**Screening crystals of space group P6_3/mmc for a target formation energy**

The aim was to identify, among 10 crystals of space group P6_3/mmc, a crystal whose formation energy is -1.547 eV/atom to within 0.080 eV/atom, with each candidate calculated in turn by LDA in GPAW 26.7.0.

From earlier calculations, the volume per atom is available for all candidates. These values are listed below.

| candidate | volume per atom (Å³) |
|---|---|
| HgS | 23.940 |
| TiMoN2 | 9.416 |
| NiO2 | 10.345 |
| HfS2 | 20.375 |
| Ni2Ge | 11.087 |
| TiClF | 18.255 |
| AlInTe3 | 29.957 |
| AlInSe3 | 23.380 |
| ScGaO3 | 10.863 |
| WN | 9.744 |

In earlier results for crystals of space group P6_3/mmc, crystals with a larger volume per atom mostly had a higher formation energy as well, which guides the selection here.

A first calculation for ScGaO3 gives -3.027 eV/atom. As the result is too low, AlInSe3 was taken next because of its larger volume per atom, 23.380 Å³, and it gives -0.561 eV/atom. On a linear estimate from the two most recent results, the target corresponds to a volume per atom near 18.375 Å³. The closest remaining candidate is TiClF, at 18.255 Å³. Its result is -2.124 eV/atom. A linear estimate from the last two results places the target near a volume per atom of 20.147 Å³. The closest remaining candidate is HfS2, with 20.375 Å³. It gives -1.495 eV/atom. The search therefore ends with this crystal, which is the one that was sought.